Adjustment of biaxial strain in the (100) plane to reach a specified density for SrH4O3 (Pmc2_1)

The biaxial strain in the (100) plane required for the density of SrH4O3 (Pmc2_1) to reach 3.176 g/cm³, within a tolerance of 0.007 g/cm³, is located by a series of PBE+D3(BJ) runs in VASP 6.6.1. The search was confined to the discrete settings -1.6, -0.8, 0, +0.8 and +1.6 %.

At 0 %, a value of 3.106 g/cm³ is obtained. -0.8 % was tried next, because the value so far was too low and stretching a crystal usually lowers its density. It gave 3.141 g/cm³. The target is estimated at roughly -1.60 % by a straight line through the last two points. The calculation is performed at the nearest available setting, -1.6 %, giving 3.175 g/cm³. The target of 3.176 g/cm³ is thus met within the tolerance, and no further runs were required.